## How to find the strain along [0001] under uniaxial stress that gives Zr2Rh2BiSb (R3m) a wanted mean nearest-neighbour distance

Our question is simple to state: what strain along [0001] under uniaxial stress brings the mean nearest-neighbour distance of Zr2Rh2BiSb (R3m) to 2.7465 Å, to within 0.0008 Å? Calculations with PBE in VASP will tell us. Runs are available at 0, +0.5, +1 and +1.5 % and at no other settings.

Our starting point is +1 %, which gives 2.7413 Å. Our current value is too low. Because stretching a crystal usually moves its atoms apart, the next run uses +1.5 %, and the result is 2.7469 Å.

We are now close enough to the target of 2.7465 Å, and the search is complete after two runs. If we interpolate between our runs, the setting that gives exactly 2.7465 Å is about +1.464 %.